This entry documents a search for the biaxial strain in the (001) plane at which Si3Ge2O10 (C2) attains a band gap of 4.442 eV (tolerance 0.009 eV), using PBEsol+D3 in SIESTA. All calculations start from structures previously relaxed with PBE. The search is restricted to the computed settings, namely -0.5, 0, +0.5 and +1 %.

Starting at 0 %, the value obtained is 4.567 eV.

The value is too high, and a single point does not indicate the direction of change. A second run at −0.5 % gives 4.628 eV.

From the last two points, a linear estimate puts the target at roughly +1.02 %. The nearest setting is +1 %, where the result is 4.439 eV.

With this result the target of 4.442 eV is met within the tolerance, and the search ends.